At which biaxial strain in its plane does the mean nearest-neighbour distance of PbO (single layer) reach 2.2980 Å, within 0.0020 Å? LDA calculations in ABINIT answer this. The answer is limited to the computed settings, which are -2, -1, 0, +1 and +2 %.

The first run, at +1 %, gives 2.3056 Å. So far the value is too high. It is known that stretching a crystal usually moves its atoms apart. Accordingly -1 % is tried next and yields 2.2883 Å. A linear estimate through the last two points gives about +0.1 %, so the next run is at 0 %. It yields 2.2969 Å. This is within the tolerance of the target, and the search ends after three runs.